The maximum atomic spin moment of crystals of three elements: picking a crystal that meets a target

The task: among 11 crystals of three elements, find one with a maximum atomic spin moment of 2.9 μB, give or take 0.2 μB. Each candidate is calculated separately with PBE+U, using VASP 6.6.1.

The table below lists the volume per atom of each candidate, known from earlier calculations.

```
candidate   structure  volume per atom (Å³)
NiAg3O3      P4_2/mnm                  12.9
BaGdGe           Pnma                  32.4
Mg4Mn6O13       I-43m                  14.4
Gd6Be15Pd8      Fm-3m                  14.7
K2Ni3O4          C2/c                  14.7
Na3V6O13         C2/m                  11.8
Ni9Cu3O16       P-4m2                  10.1
KCoF4            Amm2                  15.7
Eu2Pd4Bi5      P2_1/m                  25.5
Rb4Co2O5         C2/c                  20.3
Li6MnO5          I4mm                   8.7
```

To choose the next candidate, we use a trend from earlier results for crystals of three elements: where the volume per atom is larger, the maximum atomic spin moment is mostly larger too.

The first candidate is NiAg3O3. Its maximum atomic spin moment comes out as 0.0 μB. Being below the target, the result points to a larger volume per atom. For Eu2Pd4Bi5 (volume per atom 25.5 Å³), the calculation gave 6.7 μB. A linear estimate from the last two results suggests a volume per atom of roughly 18.4 Å³. We take Rb4Co2O5, whose volume per atom of 20.3 Å³ is nearest, and get 2.9 μB. This crystal meets the target, and we have found it after three runs.